At what thickness of a film with (100) faces does TiO2 (Pbcn) reach an ionisation energy of 8.142 eV, within 0.006 eV? Calculations with r2SCAN in the unnamed code can answer that, as follows. Only the following settings can be run: 4.5, 6.8, 9.1 and 11.3 Å.

Starting at 11.3 Å, the calculation gives 8.104 eV. The first run used a setting at one end of the range, and its value came out too low. That leaves only the settings on one side, so the next run uses 6.8 Å. It gives 8.145 eV. That counts as a match for the target, and the search is finished after two runs.